The objective was an electron affinity of 2.31 eV, within 0.20 eV, from one of 11 sheets that contain oxygen. Candidates were calculated one after another in VASP 6.6.1 with HSE06. The crystal structures had been relaxed with PBE+D3(BJ) beforehand.

The band gap of each candidate was already known from earlier calculations and is listed below.

\begin{tabular}{lrr}
\hline
candidate & form & band gap (eV) \\
\hline
Si3As2O9 & 2 layers & 6.55 \\
NaBH4O4 & single layer & 6.24 \\
MgZnH4O4 & 3 layers & 4.04 \\
NbIBrO & 2 layers & 1.82 \\
TaVO5 & single layer & 3.42 \\
Ge2CO2 & 4 layers & 2.84 \\
WMoO4 & 3 layers & 1.52 \\
Bi4BrCl3O4 & single layer & 3.62 \\
SbBrO & 2 layers & 2.40 \\
V2O5 & single layer & 3.58 \\
LaIO & single layer & 4.82 \\
\hline
\end{tabular}

The candidates were ordered using a trend found in earlier results for sheets that contain oxygen: those with a larger band gap mostly had a smaller electron affinity.

1. The first candidate was NaBH4O4, with an electron affinity of 1.08 eV.
2. Since the value fell short of the target, LaIO was chosen for its smaller band gap of 4.82 eV. The result was 2.42 eV.

The result met the target of 2.31 eV within the tolerance, so this was the crystal being sought.